## Effect of thickness of a film with (001) faces on the band gap of TiO2 (Pnma), with a target value in view

Question: what thickness of a film with (001) faces gives TiO2 (Pnma) a band gap of 3.086 eV, within 0.002 eV? The runs below use r2SCAN as implemented in the unnamed plane-wave code. Runs are available at 4.5, 9, 13.6 and 18.1 Å and at no other settings.

At 9 Å, the result is 3.014 eV. This is too low. A single run does not tell me the direction, so I add a run at 4.5 Å and get 2.625 eV.

Since the last step went the wrong way, the next run is at 13.6 Å. The result is 3.081 eV. Since the last step helped but did not suffice, I go further, to 18.1 Å, and obtain 3.087 eV. This result lies within the tolerance of the target, and I stop after four runs.